To find the pressure at which AlN (wurtzite) attains a lattice parameter c of 4.8590 Å, within 0.0080 Å, we performed a series of PET-OMAD-S calculations with UPET. Since runs are possible only at 0, 5, 10, 15 and 20 GPa, the answer is restricted to these values.

We began at 0 GPa, where the calculation yields 4.9854 Å.

It is known that pressure usually shortens the lattice parameters. As the current result was too high, this pointed to 10 GPa as the next setting, and the run there gave 4.8990 Å.

The straight line defined by the last two results crosses the target at approximately 14.6 GPa, so the next run was made at 15 GPa, the nearest available setting. It yields 4.8594 Å.

This value lies within the tolerance, so the search was complete after three runs.